Using PBEsol in GPAW, we looked for the biaxial strain in its plane at which the mean nearest-neighbour distance of SnS2 (single layer) comes to 2.5975 Å, allowing a deviation of 0.0010 Å. The available runs are restricted to 0, +0.75, +1.5 and +3 %, and intermediate settings were not computed.

The search began at 0 %, where the value is 2.5676 Å. It is known that stretching a crystal usually moves its atoms apart. As the value so far is too low, the search turned to +1.5 %, where the result was 2.5823 Å. A linear estimate from the last two runs points to about +3.05 %. We used +3 %, as near to this as possible, and found 2.5972 Å. That settles it: +3 % gives 2.5972 Å, which meets the target.